Which of 11 crystals of space group Imma has a Debye temperature of 516 K, within 10 K? The Debye temperature is calculated with SevenNet-l3i5 in SevenNet, one candidate at a time.

For each candidate, the mean atomic mass is already available:

```
candidate  mean atomic mass (u)
TaCoIr                      144
MgAlGaO4                     26
LaYHf2O7                     63
CoIrMo                      116
K2Mg2SbAs                    54
TiVC2                        31
ScFeCo                       53
BaYO3                        55
TiCoIr                      100
GaBiO3                       65
Y2ZrHfO7                     51
```

Earlier results for crystals of space group Imma show that those with a higher mean atomic mass mostly have a lower Debye temperature. This guides the choice among the candidates.

The search starts with K2Mg2SbAs, which gives 214 K. The result is too low. A crystal with a lower mean atomic mass follows, MgAlGaO4 at 26 u, and gives 667 K. A straight line through the two latest results gives about 35 u for the mean atomic mass. The nearest candidate left, TiVC2 at 31 u, gives 847 K. Against the rule of thumb, TiVC2 moved the result away from the target. The mean atomic mass alone does not decide the outcome. To lower the result, a crystal with a higher mean atomic mass is taken: ScFeCo (53 u). Its result is 322 K. A straight line through the last two results puts the target at a mean atomic mass of about 45 u. Of the crystals left, Y2ZrHfO7 comes nearest (51 u) and gives 522 K. This is the crystal that was looked for, and the search stops here.